For HgS (zinc blende), the share of S replaced by Se is sought that brings the volume per atom to 27.95 Å³, within 0.20 Å³, using PET-OMAD-S calculations in UPET 0.3.1. Calculations are available only at 0, 25, 50, 75 and 100 %.

Run one, at 0 %: 25.33 Å³. Starting from an end of the range gave a value that was too low. All remaining settings lie on one side, and 50 % is next. The result is 27.04 Å³. A straight line through the two latest results meets the target near 77 %, so the next run uses 75 % and gives 27.93 Å³. The value falls within the tolerance, and no further runs are needed.

Each run mentioned above appears in the table below, earliest first.

```json
[
  {"share replaced (%)": 0, "volume per atom (Å³)": 25.33},
  {"share replaced (%)": 50, "volume per atom (Å³)": 27.04},
  {"share replaced (%)": 75, "volume per atom (Å³)": 27.93}
]
```